This search seeks the biaxial strain in the (001) plane for which Hf2SiGeTe2 (P-4m2) has a mean nearest-neighbour distance of 2.811 Å, with a tolerance of 0.002 Å. Each run is a PBEsol calculation performed in GPAW. Within this study, a crystal can be evaluated at 0, +1, +2 and +3 % only.

At 0 %, the initial calculation yields 2.771 Å. The result up to this point is too low. Given that stretching a crystal usually moves its atoms apart, the setting +1 % is examined next. It gives 2.783 Å. A straight line through the last two results reaches the target at about +3.3 %. The nearest available setting, +3 %, gives 2.811 Å. This value satisfies the tolerance, and the search therefore ends.